At which share of Ca replaced by Mg does the mean nearest-neighbour distance of CaO (rock salt) reach 2.3626 Å, within 0.0100 Å? This is answered with PBEsol calculations in Quantum ESPRESSO 7.5. Calculations can be carried out only at the following settings: 0, 25, 50, 75 and 100 %.

At 75 %, the first run gives 2.2004 Å.

A second run at 100 % is needed, as the value is too low and one point does not show the direction. It gives 2.1081 Å.

The last two runs, joined by a straight line, put the target near 31 %. 25 % is the closest available setting and gives 2.3331 Å.

The last step went the right way but not far enough, so the next run is at 0 %, further on. It gives 2.3842 Å.

None of the available settings gives a result within the tolerance. The target of 2.3626 Å falls between the results of the neighbouring settings 0 % and 25 %. 0 % is the closer of the two, with 2.3842 Å, and a straight line between both results meets the target at about 11 %.